Using GPAW with PBEsol, we locate the biaxial strain in the (001) plane at which CsGeI2Br (Pmmm) reaches a mean nearest-neighbour distance of 3.094 Å to within 0.002 Å. The available settings are limited to -1, 0, +1 and +2 %.

At 0 %, the first calculation yields 3.075 Å. The current value is too low. Since stretching a crystal usually moves its atoms apart, the next run uses +1 % and gives 3.088 Å. Since the previous step falls short, we proceed in the same direction to +2 %, which yields 3.095 Å. The result meets the target of 3.094 Å within the tolerance, so the search stops after three runs. Between the runs, exactly 3.094 Å corresponds to roughly +1.86 %.